Calculations with LDA in GPAW 26.7.0 are used to find the biaxial strain in the (100) plane at which the volume per atom of Hg2SeS (P-4m2) is 25.70 Å³, within 0.04 Å³. The available runs are restricted to -3.6, -2.4, -1.2 and 0 %, and no intermediate settings can be computed.

The first run, at 0 %, gives 26.29 Å³. The current value is too high. It is known that stretching a crystal usually gives it more volume. The search therefore moves to -2.4 %, which yields 25.71 Å³. The target, 25.70 Å³, is thus reached within the tolerance after two runs.